This entry records a search among 8 crystals that contain fluorine for a density of states near the Fermi level of 0.87 states/eV per atom, within 0.03 states/eV per atom. I run r2SCAN in VASP 6.6.1 for one candidate at a time. Before these calculations I relaxed the structures with PBE. The mean atomic mass is already known for every candidate and is listed below.

| candidate | structure | mean atomic mass (u) |
|---|---|---|
| Hg2NF | R3m | 108.55 |
| AgGeF6 | P-1 | 36.81 |
| Ti3C2F | P-4m2 | 31.10 |
| AgSnF6 | P-1 | 42.57 |
| LiRhF6 | R-3 | 27.98 |
| MgPdF4 | Cmmm | 34.45 |
| Pb2PF | R-3m | 116.09 |
| Ba2Ru2N3F3 | Fmm2 | 57.58 |

For crystals that contain fluorine, earlier results suggest that the density of states near the Fermi level is mostly lower when the mean atomic mass is higher. I pick the next candidate with this in mind.

I start with MgPdF4, which gives 0.91 states/eV per atom. Too high, so I move to a higher mean atomic mass and pick AgSnF6 (42.57 u). The result is 0.59 states/eV per atom. Drawing a straight line through the two most recent results, the target corresponds to a mean atomic mass of roughly 35.47 u. Of the candidates left, AgGeF6 (36.81 u) is nearest, and its result is 0.62 states/eV per atom. I made three runs in total and stop here. The mean atomic mass of the wanted crystal should lie between 34.45 u and 36.81 u, according to the results and the guiding rule, yet no candidate left to try falls between those values. The closest I came was 0.91 states/eV per atom, for MgPdF4.